Which of 9 crystals that contain tin has a volume per atom of 11.72 Å³, within 0.50 Å³? The volume per atom is calculated with r2SCAN in VASP, one candidate at a time. The following table gives the known mean atomic mass of each candidate.

```
candidate	structure	mean atomic mass (u)
Sc2Sn2O7	Fd-3m	39.9
BaGa2SnO6	P4/mmm	49.1
SiSn	NiAs type	73.4
HfSnS4	Pmma	70.9
HfNi4Sn	F-43m	88.7
ReSnTe2S2	Imm2	104.0
Hf2Sn2SeS7	Cm	74.8
MgCo6Sn6	P6/mmm	83.9
Ca2TaSnO6	P4/mmm	47.6
```

For crystals that contain tin, earlier results link a higher mean atomic mass to a larger volume per atom in most cases. The choice follows this rule.

Starting with Ca2TaSnO6 gives a volume per atom of 13.02 Å³. The value lies above the target, so Sc2Sn2O7 is chosen for its lower mean atomic mass, 39.9 u. It yields 11.81 Å³. The result is within the tolerance. This crystal is the one sought, found after two runs.